## A worked search: matching a target maximum instantaneous d-shell moment among crystals of three elements

We want to find, among 12 crystals of three elements, a crystal with a maximum instantaneous d-shell moment of 1.96 μB, allowing 0.10 μB either way. The maximum instantaneous d-shell moment is calculated for one candidate after another with PBEsol+DMFT in w2dynamics 1.1.5 on the bands of Quantum ESPRESSO 7.5. The structures used here were relaxed beforehand with PBEsol, another method. DMFT describes the paramagnet at 600 K.

The table below lists the maximum lasting d-shell moment of each candidate, taken from earlier calculations.

```
candidate  structure  max. lasting moment of a d shell (μB)
BaMn2In2      I4/mmm                                   3.74
AgPtMo6         Pm-3                                   0.12
V2AlFe3       P4/mmm                                   0.70
InNi3N         Pm-3m                                   0.01
TaPdSi          Pnma                                   0.03
ZrTaV4          Pmma                                   0.30
Fe3Ge2Pb      P6/mmm                                   1.01
VW3N4           P3m1                                   0.40
Ni2PtRu3        Pmma                                   0.26
Fe2P2O7         C2/m                                   3.87
LaRu2Ge2      I4/mmm                                   0.07
Co2ReSi      Heusler                                   0.40
```

Among crystals of three elements, earlier results show that the maximum instantaneous d-shell moment is mostly larger when the maximum lasting d-shell moment is larger. This guides our choice of candidate.

1. The first candidate is InNi3N, and its maximum instantaneous d-shell moment comes out as 1.01 μB.
2. Since the value falls short, we look for a larger maximum lasting d-shell moment. Fe3Ge2Pb has 1.01 μB, and its result is 1.92 μB.

This is within the tolerance of the target, so this crystal is the one we were looking for.